For Mo2Se3S (single layer), we search for the biaxial strain in its plane that brings the band gap to 1.28 eV, allowing a deviation of 0.02 eV. All runs use r2SCAN in GPAW. Only the following settings are available for runs: -1.6, -0.8, 0, +0.8 and +1.6 %.

At -1.6 %, the starting point, the result is 1.71 eV. The result at the extreme setting exceeds the target, which leaves settings on a single side. Of these, 0 % is the next to run, and it returns 1.56 eV. We moved in the right direction, but not far enough. The next run, at +0.8 %, gives 1.45 eV. If the value changes linearly, the target lies at about +2.04 %. So we take +1.6 %, the nearest setting, and find 1.29 eV. Since this is within the tolerance, the search is finished after four runs.